BeTe (zinc blende): band gap against volume per atom

The task is to find the volume per atom for which the band gap of BeTe (zinc blende) equals 1.73 eV, allowing 0.02 eV. Runs are done with PBEsol+D3(BJ) in VASP 6.6.1. Calculations are limited to the settings 19.979, 20.404, 21.254, 21.679 and 22.529 Å³.

Run 1, at 19.979 Å³, gives 1.56 eV. A value below the target at the end of the range leaves only one direction open. The run with 20.404 Å³ comes next and gives 1.62 eV. From a linear estimate the target lies at about 21.18 Å³. The run at 21.254 Å³, as near as is available, gives 1.73 eV. Target reached: 21.254 Å³ gives 1.73 eV. Search finished after three runs.